The aim is to locate the share of Fe replaced by Cu for which FeBr2 (sheet) has a work function of 5.06 eV, accurate to 0.02 eV, and SIESTA 5.4.2 calculations at the PBEsol level serve this purpose. Because runs can be performed only at 0, 8.33, 14.29 and 25 %, the discussion that follows is confined to these settings.

Starting at 14.29 %, one obtains 5.29 eV. Being too high, the value calls for a second run to find the direction, and at 25 % this yields 5.46 eV. Since the last step led away from the target, the calculation is placed on the other side at 0 % and returns 5.06 eV. This value is within the tolerance of the target, so no further runs were needed, and the search was complete after three runs.